This workflow searches 13 crystals of two elements for one whose Fermi velocity equals 3.242 ×10⁵ m/s to within 0.200 ×10⁵ m/s, calculating candidates one after another with LDA in FLEUR MaX-R8.1. A prior relaxation with PBE+D3(BJ) provided the crystal structures on which these calculations are based.

The following table lists the known mean atomic mass of each candidate.

\begin{tabular}{lrr}
\hline
candidate & structure & mean atomic mass (u) \\
\hline
GaSe & P6\_3/mmc & 74.35 \\
TaS2 & R-3m & 81.69 \\
CuSe & rock salt & 71.26 \\
NbO2 & R-3m & 41.63 \\
CoS & P4/nmm & 45.50 \\
HfTe2 & CdI2 type & 144.56 \\
MoN & I4/mmm & 54.98 \\
CuSe & P4/nmm & 71.26 \\
InSe & P6\_3/mmc & 96.90 \\
NbSe2 & R-3m & 83.62 \\
PtAs2 & P-3m1 & 114.97 \\
NbS2 & R-3m & 52.34 \\
VSe2 & R3m & 69.63 \\
\hline
\end{tabular}

Since, among crystals of two elements, the Fermi velocity has mostly been higher where the mean atomic mass is higher, the workflow takes this into account when choosing the next candidate.

1. The search starts with InSe, and the calculation gives 6.044 ×10⁵ m/s.
2. Since the result lies above the target, a crystal with a lower mean atomic mass is taken next: MoN, at 54.98 u, which gives 4.698 ×10⁵ m/s.
3. This is too high, so the next candidate should have a lower mean atomic mass. The choice is CoS, whose mean atomic mass is 45.50 u, and it gives 2.398 ×10⁵ m/s.
4. A linear estimate based on the last two results points to a mean atomic mass of about 48.98 u, so NbS2, whose mean atomic mass of 52.34 u is nearest among those left, is calculated next. It gives 4.611 ×10⁵ m/s.

After four runs, the workflow stops without a crystal that meets the target of 3.242 ×10⁵ m/s. The results and the search rule both point to a mean atomic mass between 45.50 u and 52.34 u, but no candidate left untried lies there. Of the crystals computed, CoS came nearest, with 2.398 ×10⁵ m/s.